Search among crystals that contain cobalt for a given density

Which of 16 crystals that contain cobalt comes to a density of 12.2 g/cm³, within 0.3 g/cm³? Calculations with LDA in VASP, made one candidate at a time, answer this.

For all candidates the mean atomic mass is known beforehand, as shown here.

\begin{tabular}{lr}
\hline
candidate & mean atomic mass (u) \\
\hline
ScHfInCo2 (Cmmm) & 91.2 \\
Ta3Co3Si2Ge (P-6) & 94.3 \\
Co2Pt2Si3Ge (Pm) & 83.1 \\
CoNi3Cu2Sn6 (P-3m1) & 89.5 \\
Fe3Co4Pt (I4/mmm) & 74.8 \\
CoNi3Si8 (P4/mmm) & 38.3 \\
Ta3AlCo8 (P3m1) & 86.8 \\
Ta2Co5Ir (Amm2) & 106.1 \\
CoNi3Si8 (C2/m) & 38.3 \\
CoPd3Si2Ge2 (Pm) & 72.5 \\
Co2IBr3 (P-6m2) & 80.7 \\
Co3Ni3Pt2 (P-4m2) & 92.9 \\
Co2NiGe2 (P3m1) & 64.4 \\
Co3NiSi8 (Cmmm) & 38.3 \\
Mn2Co4SiSb (R-3m) & 61.9 \\
CoNiPtSi6 (Imm2) & 53.5 \\
\hline
\end{tabular}

Among crystals that contain cobalt, a higher mean atomic mass has mostly gone with a higher density in earlier results. This guided the choice of candidates. A first calculation for CoNiPtSi6 gave 6.6 g/cm³. To bring the value up, I chose ScHfInCo2, whose mean atomic mass is higher at 91.2 u. Its result was 9.7 g/cm³. With the result too low, a higher mean atomic mass was called for, and Ta2Co5Ir (106.1 u) came next, giving 14.8 g/cm³. From the last two results, a linear estimate pointed to a mean atomic mass of about 98.5 u. Among the remaining candidates, Ta3Co3Si2Ge was closest, with 94.3 u, and its result was 12.0 g/cm³. With this result inside the tolerance, this crystal is the one sought, found after four runs.